We want the density of states near the Fermi level of ZrTaGe2 (Pmm2) to come to 0.523 states/eV per atom, give or take 0.005 states/eV per atom, by changing the strain along [010] under uniaxial stress. Each run is a calculation with PBE in FLEUR. Before these calculations, the structures were relaxed with a different method, PBEsol. Only the following settings are available for runs: -2.4, -1.6, -0.8 and 0 %.

Starting at 0 %, we find 0.473 states/eV per atom. An initial calculation at the limit of the range gave a value below the target. Only settings in one direction are therefore left, and -1.6 % follows with 0.522 states/eV per atom. The value falls within the tolerance, so no further runs are needed. In all, the search took two runs.